Finding the biaxial strain in the (001) plane that gives Ga8SbAs6P (Pmm2) the in-plane stress we want

For Ga8SbAs6P (Pmm2), we look for the biaxial strain in the (001) plane that brings the in-plane stress to 1.087 GPa, within 0.200 GPa. Each run uses PBEsol in VASP. Here the calculations cover -2, -1, +1 and +2 % and no other settings.

Our first try is at +2 %, and it comes out at 2.091 GPa.
Right now we are too high. Here the physics helps: more stretching needs more tensile stress. That points us to +1 %, which gives 1.082 GPa.
We now hit 1.087 GPa within the tolerance, which finishes the search after two runs.